Task: find the biaxial strain in the (0001) plane at which MgSiN2 (R3m) has an in-plane stress of -14.120 GPa ± 1.000 GPa, using rSCAN in VASP 6.6.1. The available settings are -3, -1.5, +1.5 and +3 %, and no others.

A first calculation at +3 % yields 11.190 GPa. So far the result is too high, and more stretching needs more tensile stress. The search therefore moves to -1.5 % and obtains -6.787 GPa. A linear estimate based on the last two runs gives about -3.3 %. The closest setting available is -3 %, with -14.466 GPa. That meets the target -14.120 GPa within the tolerance. Search complete after three runs.